Using the biaxial strain in the (10-10) plane to bring the in-plane stress of Zr (hcp) to a wanted value

Using SIESTA and PBE, we search for the biaxial strain in the (10-10) plane at which Zr (hcp) reaches an in-plane stress of -4.6 GPa within 0.5 GPa. Calculations are available only at the following settings: -3, -1.5, +1.5 and +3 %.

We begin at -1.5 % and obtain -2.1 GPa.

The value so far is too high. Because more stretching needs more tensile stress, the next setting should lie on the side this indicates, so we try -3 %. It gives -4.4 GPa.

Here the result meets the target within the tolerance, and the search is complete after two runs.